The volume per atom of Ca4Al6O13 (I-43m) as a function of share of Ca replaced by Sr

Target: a volume per atom of 14.6 Å³ for Ca4Al6O13 (I-43m), within 0.1 Å³. Setting: share of Ca replaced by Sr. Method: rigid-ion Morse in LAMMPS. Calculations are available only at 0, 25, 50, 75 and 100 %.

We start at 25 %. This gives 15.0 Å³. The result is too high. To find the direction, we run at 50 % and obtain 15.3 Å³. The value moved away from the target. We go to the other side, to 0 %, and obtain 14.6 Å³. The tolerance is met, and the search ends here.